For K2GeSnCl6 (Pm), the biaxial strain in the (100) plane giving a strain normal to the plane of −0.5 % within 0.1 % is located with LAK calculations in VASP 6.6.1. Computations were restricted to -1.5, -0.75, +0.75 and +1.5 %.

We start at −0.75 %, which gives 0.5 %. The current value is too high, and a crystal that is stretched in a plane usually gets thinner across it. Accordingly, +0.75 % is tried next and yields −0.5 %. The result matches the target of −0.5 % within tolerance, and no further runs are needed.